**Finding the share of S replaced by Se at which CdZnS2 (P-4m2) reaches a wanted volume per atom**

The task is to find the share of S replaced by Se that brings the volume per atom of CdZnS2 (P-4m2) to 26.7 Å³ within 0.2 Å³. I use PBE in VASP 6.6.1 for each run. I can only carry out calculations at 0, 25, 50, 75 and 100 % and at no other setting.

The first run, at 0 %, gives 23.0 Å³.

Starting from the extreme setting gave a value that is too low, so I move inward to 50 %. The result is 24.7 Å³.

The last step went the right way but not far enough, so I go on to 100 %. It gives 26.6 Å³.

That is close enough to the target of 26.7 Å³, and I stop.